# Choosing the strain along [0001] under uniaxial stress for a set band gap in Ga4TeSe3 (P3m1)

Wanted is the strain along [0001] under uniaxial stress at which the band gap of Ga4TeSe3 (P3m1) comes to 1.18 eV, give or take 0.01 eV. The answer comes from calculations with HSE06@PBE in GPAW 26.7.0. The crystal structures used here were relaxed beforehand with PBE+D3(BJ). Runs are possible only at -0.5, 0, +0.5 and +1 %.

The search starts at +0.5 %. The result is 1.14 eV. This is below the target. To learn which way to go, a second run is made at +1 %. It gives 1.18 eV. This is within the tolerance. The search ends.